For Ru4GeSn3 (R3), we search for the share of Ru replaced by Os that gives a density of 11.38 g/cm³, with a tolerance of 0.20 g/cm³. The calculations use AM05 in VASP 6.6.1. The settings we are able to run are 0, 25, 50, 75 and 100 %, and no others.

Starting at 75 %, we obtain 13.94 g/cm³.

Since the value is too high and one run gives no direction, we try 50 % next, which gives 12.88 g/cm³.

From the last two runs, a linear estimate puts the target at roughly 15 %. We run at 25 %, as close as we can get, and obtain 11.82 g/cm³.

Still short of the target, though moving the right way. At 0 %, further along, the result is 10.74 g/cm³.

No available setting hits the target. The settings 0 % and 25 % are neighbours, and 11.38 g/cm³ falls between their results without either coming close enough. The best we have is 25 %, which gives 11.82 g/cm³. Interpolating linearly between them, the target would be reached at about 15 %.

For reference, here are all of the runs in the order they were carried out.

| share replaced (%) | density (g/cm³) |
|---|---|
| 75 | 13.94 |
| 50 | 12.88 |
| 25 | 11.82 |
| 0 | 10.74 |